Screening crystals that contain gallium for a target mean nearest-neighbour distance

Which of 17 crystals that contain gallium has a mean nearest-neighbour distance of 2.0406 Å, within 0.0300 Å? We calculate the mean nearest-neighbour distance with SevenNet-l3i5 in SevenNet 0.13.0, one candidate at a time. For every candidate, the mean atomic mass is known in advance. Here are the values:

\begin{tabular}{lrr}
\hline
candidate & structure & mean atomic mass (u) \\
\hline
Ga2InSbAs2 & P3m1 & 87.6 \\
Sc2AlGaO6 & R3 & 28.3 \\
AlGaInP3 & Imm2 & 50.7 \\
AlGa3Sb4 & Amm2 & 90.4 \\
Ga2TeS2 & I4\_1md & 66.2 \\
YScGaInN4 & R3m & 46.8 \\
La2AlGaO6 & R-3 & 47.1 \\
GaInCu2Te4 & I-4 & 102.8 \\
GaIr & Pnma & 131.0 \\
Sc2AlGaN4 & Pm & 30.3 \\
AlGaIn2N4 & Cm & 47.8 \\
Ga5Sb2As2P & Imm2 & 77.3 \\
Ga4SbAsP2 & Pmm2 & 67.2 \\
ScAlGa2N4 & P-42m & 33.4 \\
Al3GaSb4 & Cc & 79.7 \\
Sr3NbGaO7 & I4mm & 44.8 \\
Na3Sc3Ga2N6 & P-6 & 30.5 \\
\hline
\end{tabular}

To choose the next candidate, we use a trend seen in earlier results for crystals that contain gallium: those with a higher mean atomic mass mostly have a larger mean nearest-neighbour distance.

We start with Ga5Sb2As2P. Its mean nearest-neighbour distance is 2.4744 Å. The value is too high, so we choose Na3Sc3Ga2N6, which has a lower mean atomic mass of 30.5 u. The calculation gives 2.0286 Å. This lies within the tolerance of the target, so we have found our crystal.